The aim is to find the biaxial strain in the (110) plane at which LaIrSi3 (I4mm) has a volume per atom of 18.137 Å³ (within 0.030 Å³), using MACE-MPA-0 calculations carried out with MACE. Runs are restricted to -2.25, -1.5, -0.75 and 0 %.

The search begins at −1.5 %, where the result is 18.060 Å³. Because stretching a crystal usually gives it more volume, a result that is too low points to −0.75 % as the next setting. That run gives 18.186 Å³. Although 18.137 Å³ falls between the results for the neighbouring settings −1.5 % and −0.75 %, neither comes within the tolerance. Of the two, −0.75 % is closer, giving 18.186 Å³. Interpolating linearly between them places the target at about −1.04 %.